To find which of 11 crystals of space group P2/m has a density within 0.300 g/cm³ of 12.622 g/cm³, I calculated the candidates in turn with EAM, using LAMMPS 22 Jul 2025.

For guidance I used the known mean atomic mass of each candidate, given in this table.

| candidate | mean atomic mass (u) |
|---|---|
| Ag2Au2Pt | 161.0 |
| TaW5 | 183.4 |
| FeNi2Pt3 | 126.4 |
| Co2CuPt | 94.1 |
| Fe4Ni5Pt | 71.2 |
| W3Mo | 161.9 |
| FeCo2Pt | 92.2 |
| Fe3NiAu4 | 126.8 |
| CoNi2Cu | 60.0 |
| Fe3CoPd8 | 89.8 |
| WMo3 | 117.9 |

From what we already know about crystals of space group P2/m, a higher density usually comes with a higher mean atomic mass. That guided the next pick. The first candidate was Fe3CoPd8. Its density is 10.823 g/cm³. As the last result was too low, the search moved to a higher mean atomic mass and took WMo3 (117.9 u), giving 12.432 g/cm³. That makes this the crystal I was after, matching 12.622 g/cm³ closely enough.